Here's a search for the pressure at which Zn2Cd4TeS5 (P3m1) has a lattice parameter a of 4.115 Å (tolerance 0.003 Å). All runs are PBE, done in the unnamed code. We can only run at 0, 0.5, 1 and 2 GPa, which means the closest match among those is the best we can report.

Starting at 0 GPa, the result is 4.166 Å. The value so far is too high. Since pressure usually shortens the lattice parameters, the next setting to try is 1 GPa, which gave 4.140 Å. The linear estimate from the last two runs is about 1.96 GPa. I used the nearest available setting, 2 GPa, and got 4.116 Å. Good enough, as it's inside the tolerance, and the search ends there.